Among 13 films that contain phosphorus, we look for one whose ionisation energy equals 5.890 eV within 0.030 eV. Quantum ESPRESSO 7.5 calculates the ionisation energy at the PBE level for one candidate at a time.

For each candidate, the band gap is known from earlier calculations and appears in the following table.

| candidate | crystal structure | film | band gap (eV) |
|---|---|---|---|
| ZnGeAsP(11-20) | R3m | 8.0 Å | 0.27 |
| Pb2PF(11-20) | R-3m | 8.3 Å | 0.42 |
| Si2P2O(010) | Cmc2_1 | 9.5 Å | 1.07 |
| Al2GaP3(11-20) | P3m1 | 3.9 Å | 2.15 |
| Al5As2P3(100) | Imm2 | 5.9 Å | 0.33 |
| AgPS3(110) | C2/m | 5.7 Å | 1.53 |
| Ga6As5P(010) | Cm | 12.1 Å | 1.01 |
| Al3In2As3P2(11-20) | R3m | 8.2 Å | 1.29 |
| AlGa5P6(010) | Cm | 5.8 Å | 0.52 |
| In2AsP(110) | – | 8 Å, As at the surface | 1.05 |
| Al5As4P(100) | Imm2 | 8.0 Å | 1.25 |
| In5Sb2As2P(11-20) | R3m | 6.7 Å | 0.52 |
| AlGa2P3(11-20) | P3m1 | 7.8 Å | 1.34 |

For films that contain phosphorus, earlier results link a larger band gap to a higher ionisation energy in most cases, and the search follows this trend.

The first calculation, for Al5As2P3(100), returns an ionisation energy of 5.431 eV.

Too low. The next choice is Ga6As5P(010), with a larger band gap of 1.01 eV, and it returns 4.947 eV.

Ga6As5P(010) breaks the rule of thumb and moves the value away from the target. Other factors besides band gap clearly matter, so the search proceeds. To raise the value, we pick a crystal with a larger band gap, Al2GaP3(11-20) at 2.15 eV. It gives 5.900 eV.

Al2GaP3(11-20) lands at 5.900 eV, within tolerance, and ends the search after three runs.